We want to find the strain along [100] under uniaxial stress that brings the uniaxial stress of Ti3Co2NiSi3 (Amm2) to -4.4 GPa, give or take 0.5 GPa, using PBEsol in VASP. Runs can be done at -3, -1.5, +1.5 and +3 %, but not at any setting in between or beyond.

A first calculation at -3 % yields -5.2 GPa.

The current result is too low. Given that more stretching needs more tensile stress, the setting +1.5 % is the sensible next step, and it yields 3.2 GPa.

The runs at -3 % and +1.5 % fall on either side of the target. A run at -1.5 %, in between, gives -2.9 GPa.

The search ends without a match. The neighbouring settings -3 % and -1.5 % give results on either side of -4.4 GPa, and neither falls within the tolerance. Closest is -3 %, at -5.2 GPa. Drawing a straight line between them puts the target at roughly -2.5 %.